# Search over biaxial strain in the (0001) plane for a wanted band gap in WS2 (P6_3/mmc)

At which biaxial strain in the (0001) plane does the band gap of WS2 (P6_3/mmc) reach 1.33 eV, within 0.01 eV? Answered by HSE06@PBE calculations in GPAW. Structures were relaxed beforehand with PBE+D3(BJ). The settings are limited to -1.5, 0, +1.5 and +3 %.

At 0 % the result is 1.35 eV. Too high, and the direction is not yet known, so a second run at +3 %: 1.18 eV.

The target lies between the results at 0 % and +3 %, so next is +1.5 %: 1.33 eV. This lies within tolerance. No further runs are needed.